Finding the right strain along [001] under uniaxial stress for the volume per atom of Si3Ge4Sn (P-4m2)

We looked for the strain along [001] under uniaxial stress that brings the volume per atom of Si3Ge4Sn (P-4m2) to 23.171 Å³, with a tolerance of 0.020 Å³, using r2SCAN in the unnamed plane-wave code. Only the settings -1.6, -0.8, 0, +0.8 and +1.6 % were possible for the runs.

We started at 0 % and got 22.985 Å³.

So far the value is too low. We know that stretching a crystal usually gives it more volume, so the next step was +1.6 %, which gave 23.159 Å³. That lies within the tolerance of the target, so no more runs are needed.